Lattice parameter c of W2SO9 (Cmmm) as a function of pressure

Aim: to find the pressure at which the lattice parameter c of W2SO9 (Cmmm) reaches 3.755 Å, within 0.002 Å. Method: SevenNet-l3i5 calculations in SevenNet. Calculations can be carried out at the following settings only: 0, 1.5, 3 and 6 GPa.

Starting at 1.5 GPa, the calculation yields 3.780 Å. At this stage the result is too high, and pressure usually shortens the lattice parameters. Setting 3 GPa is therefore run next. It gives 3.771 Å. On a linear estimate the target lies at about 5.7 GPa. Of the settings available, 6 GPa is nearest. It gives 3.754 Å. That lies within the tolerance, and no further runs are needed.

The table below records every run in the sequence in which it was made.

| pressure (GPa) | c (Å) |
|---|---|
| 1.5 | 3.780 |
| 3 | 3.771 |
| 6 | 3.754 |